So here's the problem: for ScRu (CsCl type), what biaxial strain in the (111) plane gives a mean nearest-neighbour distance of 2.6952 Å, to within 0.0040 Å? We'll work it out with PBE calculations in Quantum ESPRESSO 7.5. The set of possible runs is limited to 0, +1, +2 and +3 %.

So first we try 0 %. That gives 2.7804 Å.

So the opening run was at the edge of the range, and it gave too high a value. There is no room to go further out, which means every remaining candidate is on one side. We take +1 % next and get 2.7513 Å.

If we draw a straight line through the last two runs, it reaches the target at about +2.9 %. The nearest setting we can use is +3 %, and that gives 2.6978 Å.

So the result falls within the tolerance, and the search is finished after three runs.